This section locates the pressure at which the calculated change in volume per atom of HfB2 (P6/mmm) equals -4.9 %, within 0.2 %. All runs use PET-OMAD-S in UPET. Calculations are available only at 4, 8, 12 and 16 GPa.

Starting from 4 GPa, the calculation gives -1.8 %. The opening run at the edge of the range produced a value that is too high. With one side excluded, the search continues at 12 GPa, which yields -4.9 %. No further adjustment is required, as this result meets the tolerance.